Which share of Si replaced by Ge brings the density of SiPbC2 (P3m1) to 7.890 g/cm³, give or take 0.050 g/cm³? The calculations below, done with PBE in the unnamed plane-wave code, settle it. Settings other than 0, 33.3, 66.7 and 100 % could not be run, so only those values are covered.

I began at 100 % and got 8.181 g/cm³.

With the first run at the end of the range already too high, the search could only move one way. Running 33.3 % gave 7.745 g/cm³.

From a linear estimate through the last two runs, the target should be near 55 %. The closest available setting, 66.7 %, gives 7.971 g/cm³.

In the end no available setting works. The target, 7.890 g/cm³, lies between the results of the neighbouring settings 33.3 % and 66.7 %, and both fall outside the tolerance. 66.7 % is closest, at 7.971 g/cm³, and a straight-line estimate between the two puts the target near 55 %.